Search over biaxial strain in the (010) plane for a prescribed minimum direct gap in SnS (Pnma)

Target: a minimum direct gap of 1.59 eV (tolerance 0.02 eV) for SnS (Pnma), adjusted through the biaxial strain in the (010) plane. Method: mBEEF, VASP. Atomic positions and cell parameters were taken from earlier relaxations with r2SCAN. Calculations are available only at -2.4, -1.2, 0, +1.2 and +2.4 %.

Starting at 0 %, the calculation gives 1.50 eV. As the value is below the target and its dependence on the setting is not yet known, a further run was made at +2.4 %, yielding 1.72 eV. A linear estimate based on the last two runs gives about +1.0 %. Of the available settings, +1.2 % is closest. It yields 1.60 eV. This value lies within the tolerance of the target, and the search stops here.

The runs described above are listed below in the order in which they were performed.

| strain (%) | minimum direct gap (eV) |
|---|---|
| 0 | 1.50 |
| 2.4 | 1.72 |
| 1.2 | 1.60 |